# Band gap of Li2ZnCdP2 (R3m) as a function of strain along [1-100] under uniaxial stress

The question is at which strain along [1-100] under uniaxial stress the band gap of Li2ZnCdP2 (R3m) comes to 0.850 eV to within 0.005 eV. It is answered by calculations with PBE in GPAW. The available settings are limited to -4.5, -3, -1.5 and 0 %, and each run uses one of these.

The first run is made at −4.5 % and gives 0.779 eV. Since the result at the extreme setting was already too low, the search continues on the one remaining side with −1.5 %, which gives 0.849 eV. This is within the tolerance, and the search ends.